### Which crystal to pick among crystals that contain niobium for a target formation energy

Among 9 crystals that contain niobium, the task is to find one with a formation energy of −1.188 eV/atom, within 0.100 eV/atom. Candidates were run with PBE in CP2K, one by one. For reference, here is the volume per atom of every candidate, taken from previous calculations.

```
candidate           volume per atom (Å³)
Nb3Sn (Cu3Au type)                 19.02
Ta2NbVN4 (Amm2)                    10.41
TaNbS5 (Amm2)                      24.72
Zr2HfNbO8 (P-4m2)                  11.31
ZrNbO4 (P-4m2)                     11.15
NbNiSi2Ge2 (C2)                    15.21
KSrNbWO6 (F-43m)                   12.95
Ti4TaNb2Al9 (Pmmm)                 16.36
Hf2TiTaNbC5 (Imm2)                 11.51
```

For crystals that contain niobium, previous calculations suggest a simple rule: where the volume per atom is larger, the formation energy is mostly higher. The next candidate is picked accordingly.

First in line is Hf2TiTaNbC5. Its formation energy is −0.908 eV/atom. Above the target, so the search turns to a smaller volume per atom. For Ta2NbVN4, with a volume per atom of 10.41 Å³, the result is −1.212 eV/atom. This crystal meets the target of −1.188 eV/atom and is the one we wanted. The search took two runs.